Goal: find the biaxial strain in the (001) plane at which the mean nearest-neighbour distance of BaZrAl4Ge4 (P2/m) reaches 2.6274 Å, within 0.0007 Å. Calculations with PBE in GPAW 26.7.0. The grid of settings is fixed at -1.5, -1, -0.5 and 0 %, so every run has to use one of these.

Starting at 0 %: 2.6376 Å. Current result: too high. Because stretching a crystal usually moves its atoms apart, -0.5 % is the setting to try next. The run gives 2.6324 Å. Straight-line estimate: -0.98 %. Next run at -1 %, the nearest available, returns 2.6276 Å. This result is close enough to 2.6274 Å, and the search ends.